The biaxial strain in the plane normal to [111] at which KMgF3 (cubic perovskite) reaches the energy above the undeformed crystal I was after

My question here is simple: what biaxial strain in the plane normal to [111] brings the energy above the undeformed crystal of KMgF3 (cubic perovskite) to 1.3 meV/atom, give or take 0.3 meV/atom? To find out, I ran PBEsol calculations in the unnamed plane-wave code. I could only run the calculations at +1, +1.5, +2 and +2.5 %, so the answer has to come from those settings.

I began with +2.5 %, which gives 7.0 meV/atom.

So far the value was too high. It is well established that the energy rises as the crystal is deformed further, so the next setting to try was +2 %, and it gave 4.5 meV/atom.

The last step helped but was not enough. Going on to +1 %, I obtained 1.1 meV/atom.

Since this is within the tolerance, there was no need for another run.